### Finding a crystal with a chosen Young's modulus among crystals that contain aluminium

We have 9 crystals that contain aluminium. We want one with a Young's modulus of 82.1 GPa, give or take 5.0 GPa. Each candidate is calculated in turn, using SevenNet-l3i5 in SevenNet 0.13.0. Each candidate's formation energy is known from earlier calculations. The table lists them.

| candidate | structure | formation energy (eV/atom) |
|---|---|---|
| TiAlN2 | P-4m2 | -1.3124 |
| Al2GaIn5As2P6 | Cm | -0.3152 |
| ScZn2Al3O8 | Cm | -2.6081 |
| AlCoNi | half-Heusler | -0.1017 |
| AlGa3Au2 | Pn-3m | -0.2762 |
| Sc2TiAlO6 | P4/mmm | -2.7431 |
| LaYAl6 | P-6m2 | -0.4518 |
| AlBBiAs | P3m1 | 0.2688 |
| V6AlAs | Pm-3 | -0.2998 |

We can use a trend seen in crystals that contain aluminium. Those with a higher formation energy mostly have a lower Young's modulus. Our first calculation is for V6AlAs. It gives 125.4 GPa. Above the target, so the next candidate should have a higher formation energy. AlBBiAs, at 0.2688 eV/atom, gives 68.7 GPa. Fit a straight line to the last two points. The target falls at a formation energy of roughly 0.1344 eV/atom. We pick AlCoNi (-0.1017 eV/atom), the nearest one left. We get 81.7 GPa. This crystal is the one we were looking for.